Which strain along [110] under uniaxial stress gives MgIn2 (I4/mmm) a minimum optical phonon frequency of 35.87 cm⁻¹, within 0.60 cm⁻¹? Runs with MACE-MPA-0 in MACE settle it. Runs are possible only at the following settings: 0, +1.5, +3 and +4.5 %.

The first run, at 0 %, gives 46.52 cm⁻¹. Starting at the extreme setting left a value that is too high. Every remaining setting lies on one side. The next run uses +3 % and gives 37.94 cm⁻¹.

The direction holds, so the next run continues to +4.5 %. It gives 35.45 cm⁻¹. This meets the target of 35.87 cm⁻¹ within the tolerance, and the search ends after three runs.